The aim was a Young's modulus of 63 GPa for TiPtGe (half-Heusler), within 2 GPa, by adjusting the share of Pt replaced by Ni. All runs were SevenNet-0 calculations in SevenNet. Bear in mind that the only settings available for runs are 0, 25, 50, 75 and 100 %.

At 100 %, the starting point, the result was 93 GPa. The first run used a setting at one end of the range, and its result was too high. That leaves only the settings on one side, so I tried 75 % next, which gave 87 GPa. Still short of the target, though heading the right way, so I pushed on to 50 % and got 70 GPa. That step went the right way but not far enough, so I went further, to 0 %, which gave 62 GPa. That falls within the tolerance, so no further runs were needed. Interpolating between the runs, exactly 63 GPa would be reached at about 6.2 %.

For reference, here are all the runs described above, in the order I did them.

```
share replaced (%)  Young's modulus (GPa)
100                                    93
75                                     87
50                                     70
0                                      62
```